### Search over biaxial strain in the (10-10) plane for a specified mean nearest-neighbour distance of CrRe2 (P-3m1)

For CrRe2 (P-3m1), the biaxial strain in the (10-10) plane is sought at which the mean nearest-neighbour distance equals 2.5702 Å to within 0.0040 Å. The mean nearest-neighbour distance is calculated with PBEsol using SIESTA 5.4.2. The accessible settings are limited to -2.4, -1.2, 0, +1.2 and +2.4 %, and the answer is therefore confined to these values.

A first calculation was made at 0 %. It gave 2.6237 Å. Given that stretching a crystal usually moves its atoms apart, a value that is too high indicates on which side the next setting should lie. Accordingly, -2.4 % was chosen and gave 2.5681 Å. This result falls within the accepted tolerance around the target of 2.5702 Å. No further setting was tested.